**Finding the biaxial strain in the (001) plane at which In4Au (Ccce) reaches a target mean nearest-neighbour distance**

The aim here is to find the biaxial strain in the (001) plane at which the mean nearest-neighbour distance of In4Au (Ccce) equals 2.9050 Å to within 0.0002 Å. The calculations use PBE as implemented in VASP. Calculations are available only at -1.5, -0.75, 0, +0.75 and +1.5 %.

The search starts at 0 %, where the result is 2.9028 Å. It is known that stretching a crystal usually moves its atoms apart. Given a result that is too low, the search continued with +1.5 %, which gave 2.9055 Å. The runs at 0 % and +1.5 % fall on either side of the target. A run at +0.75 %, between the two, gives 2.9043 Å. No available setting meets the tolerance. The results for +0.75 % and +1.5 %, which are neighbours, bracket the target of 2.9050 Å without reaching it. Of the two, +1.5 % comes closest at 2.9055 Å. Linear interpolation places the target at about +1.19 %.